The target was a minimum direct gap of 5.71 eV, within 0.01 eV, for Y2HfTiO7 (Cm), to be reached by choosing the biaxial strain in the (010) plane. The calculations were done with HSE03 in VASP. Relaxed structures were taken from prior PBE calculations. Only -3, -2, -1 and 0 % were available as settings for the runs.

The first calculation was done at 0 % and gave 5.76 eV.

The value from the first run, made at the edge of the available settings, was too high. This left settings on one side only. -1 % came next and gave 5.74 eV.

Continuing the same way, the next run was made at -3 %, giving 5.65 eV.

From the last two runs, a linear estimate placed the target near -1.7 %. The closest setting that could be used was -2 %, where the value was 5.71 eV.

Since this lay within the tolerance, the search was complete.